Using PBEsol+DMFT in w2dynamics, the Sommerfeld coefficient of 15 crystals that contain ruthenium is calculated one candidate at a time until one lies within 0.100 mJ/(K²·mol of atoms) of 5.127 mJ/(K²·mol of atoms). The crystal structures were relaxed beforehand with r2SCAN. The DMFT results are for the paramagnetic state at 600 K.

Values of the quasiparticle mass enhancement for all candidates were available from earlier calculations and are collected below.

| candidate | mass enhancement |
|---|---|
| GaRu3Ge2 (P6/mmm) | 1.335 |
| TiRuO4 (P2_1/c) | 2.455 |
| Al8FeRuOs2 (Pm) | 1.466 |
| Cu8Ru (I4/mmm) | 1.219 |
| In2Ru (Fddd) | 1.189 |
| RuWO4 (Cmmm) | 1.348 |
| Al3PtRu2 (Cmmm) | 1.087 |
| ZrTaNbRu3 (P4mm) | 1.131 |
| In2Ru (P4/mmm) | 1.138 |
| RuSe4 (C2/m) | 1.072 |
| Al2CuRu (Cmme) | 1.144 |
| RhRu (WC type) | 1.213 |
| TaRu (Cmmm) | 1.067 |
| Al2PtRu (P4/mmm) | 1.064 |
| Ta2RuCN2 (Pm) | 1.128 |

For crystals that contain ruthenium, earlier results indicate that the Sommerfeld coefficient is mostly larger where the quasiparticle mass enhancement is larger. The choice of candidates follows this.

A first calculation for GaRu3Ge2 gives 3.998 mJ/(K²·mol of atoms). This lies below the target. With its larger quasiparticle mass enhancement of 1.466, Al8FeRuOs2 is calculated next and gives 1.659 mJ/(K²·mol of atoms). The result for Al8FeRuOs2 moved away from the target, against the rule of thumb, so the quasiparticle mass enhancement is not all that counts. The search continues. Being below the target, this calls for a larger quasiparticle mass enhancement. TiRuO4, at 2.455, gives 5.130 mJ/(K²·mol of atoms). With a result inside the tolerance, this is the crystal sought, found after three runs.